To find the crystal among 14 crystals that contain cadmium whose Young's modulus is 48.7 GPa, within 1.0 GPa, the candidates were calculated one by one with UPET 0.3.1 at the PET-OMat-S level.

The table below gives the mean nearest-neighbour distance for each candidate, taken from earlier calculations.

| candidate | structure | mean nearest-neighbour distance (Å) |
|---|---|---|
| MgZn4CdSe2S4 | C222 | 2.4208 |
| MgCd3Te2Se2 | P3m1 | 2.7379 |
| MgCdCu4Sn2S8 | P-42m | 2.3646 |
| Ca2MgCdO4 | P3m1 | 2.1820 |
| Mg2Zn2Cd4Te5Se3 | Pm | 2.6645 |
| Cd3Hg2Se3S2 | R3m | 2.6260 |
| MgZnCd4Te6 | Cm | 2.7758 |
| ZnBeCd3Te4Se | C222 | 2.6122 |
| Cd3Hg2SeS4 | R3m | 2.5862 |
| Zn2CdNiO4 | Amm2 | 2.0129 |
| CdPbS2 | C2/m | 2.7337 |
| MgZnCd2Se4 | P1 | 2.5644 |
| Cd3HgTe3S | P3m1 | 2.7566 |
| Zn2CdHgTe4 | Cm | 2.7319 |

Among crystals that contain cadmium, previous results suggest that when the mean nearest-neighbour distance is larger, the Young's modulus is mostly lower, so this relation was used to select candidates. The search begins with Cd3Hg2SeS4, for which the calculation gives 44.4 GPa. As this is too low, a crystal with a smaller mean nearest-neighbour distance was needed, so MgZnCd2Se4 (mean nearest-neighbour distance of 2.5644 Å) came next and gave 48.2 GPa. As this falls within the allowed deviation from 48.7 GPa, this crystal is the one that was sought, and the search stopped here.